Screening crystals that contain zinc for a specified Young's modulus

To find a crystal with a Young's modulus of 46.1 GPa, within 1.0 GPa, among 15 crystals that contain zinc, the candidates are calculated successively with Stillinger-Weber in LAMMPS 22 Jul 2025. The mean nearest-neighbour distance of each candidate is known from earlier calculations and is listed below.

\begin{tabular}{lrr}
\hline
candidate & structure & mean nearest-neighbour distance (Å) \\
\hline
Zn2CdHgTe2Se2 & Pmm2 & 2.57 \\
Zn3TeSeS & Cm & 2.43 \\
Zn3Te2Se & Imm2 & 2.53 \\
Zn2CdHg3Te6 & Cm & 2.71 \\
Zn3Cd5Se7S & R3m & 2.52 \\
Zn3HgSe4 & P-43m & 2.48 \\
ZnHgS2 & P3m1 & 2.39 \\
ZnCd3Te4 & P-43m & 2.72 \\
Zn2CdTe2S & Cm & 2.50 \\
Zn7Se5S2 & R3m & 2.41 \\
Zn3CdSe2S2 & R3m & 2.40 \\
Zn2TeS & P-4m2 & 2.46 \\
Zn4CdSe2S3 & Cm & 2.39 \\
Zn4Hg4SeS7 & P3m1 & 2.42 \\
Zn7Te2Se2S3 & Imm2 & 2.43 \\
\hline
\end{tabular}

The choice is guided by a trend in earlier results for crystals that contain zinc: those with a larger mean nearest-neighbour distance mostly show a lower Young's modulus. The first calculation, for ZnHgS2, gives a Young's modulus of 76.1 GPa. To lower the result, the search moves to a larger mean nearest-neighbour distance, selecting Zn2CdHgTe2Se2 (2.57 Å). The value obtained is 60.7 GPa. The result lies above the target. A candidate with a larger mean nearest-neighbour distance is therefore selected, namely Zn2CdHg3Te6, at 2.71 Å, and its calculation yields 46.1 GPa. Accordingly, this is the crystal that was looked for, and no further candidates need be examined.